The aim is the pressure at which ZnSe (rock salt) has a density of 6.685 g/cm³, to within 0.030 g/cm³. Calculations use rSCAN in VASP 6.6.1. The choice is limited to 0, 2, 4 and 8 GPa, since calculations are possible at these settings and at no others.

The search begins at 0 GPa, with a result of 6.384 g/cm³.

It is known that pressure raises the density. Because the current value is too low, the next run used 4 GPa and obtained 6.675 g/cm³.

Since the result is within the tolerance, the search ends.